## Searching crystals of three elements for a chosen density

The task: find, among 11 crystals of three elements, a crystal whose density comes within 0.200 g/cm³ of 4.103 g/cm³. UPET 0.3.1 computes one candidate after the other with PET-MAD-S 1.6.

We already know the mean atomic mass for all candidates. Here are the values.

```json
[
  {"candidate": "RbAlO2 (Fd-3m)", "mean atomic mass (u)": 36.1},
  {"candidate": "Hg2AsI (R-3m)", "mean atomic mass (u)": 150.8},
  {"candidate": "SiGeSn2 (C222)", "mean atomic mass (u)": 84.5},
  {"candidate": "SrPbF4 (R-3m)", "mean atomic mass (u)": 61.8},
  {"candidate": "Sc2Nb2Al3 (P6/mmm)", "mean atomic mass (u)": 51.0},
  {"candidate": "Zr4HfN5 (R-3m)", "mean atomic mass (u)": 61.3},
  {"candidate": "In4Sb3As (P-4m2)", "mean atomic mass (u)": 112.4},
  {"candidate": "NiAg2Sn (P4/nmm)", "mean atomic mass (u)": 98.3},
  {"candidate": "MgZnI4 (I4_1/amd)", "mean atomic mass (u)": 99.5},
  {"candidate": "Al3Sb2As (P3m1)", "mean atomic mass (u)": 66.6},
  {"candidate": "ZnGa2S4 (Ama2)", "mean atomic mass (u)": 47.6}
]
```

In earlier results for crystals of three elements, candidates whose mean atomic mass is higher mostly have a density that is higher. This guides which one the search tries.

The first candidate is Hg2AsI, and its density comes out at 9.027 g/cm³. That is too high, so we pick a crystal with a lower mean atomic mass: Al3Sb2As, with 66.6 u. It gives 4.051 g/cm³. The result meets the target of 4.103 g/cm³, so this crystal is the answer.